### Finding the biaxial strain in its plane that gives HfSe2 (single layer) a target band gap

This entry searches for the biaxial strain in its plane at which HfSe2 (single layer) has a band gap of 0.676 eV, within 0.020 eV. All runs use PBEsol in FLEUR. Runs are available only at 0, +1, +2 and +4 %.

The search starts at 0 %. The result is 0.418 eV. Since the first value was too low and came from an end setting, the search can only move one way. It moves to +1 %, which gives 0.551 eV. A straight line through the last two runs reaches the target at about +1.9 %. The nearest setting available is +2 %. It gives 0.676 eV. That is close enough to 0.676 eV. Search done after three runs.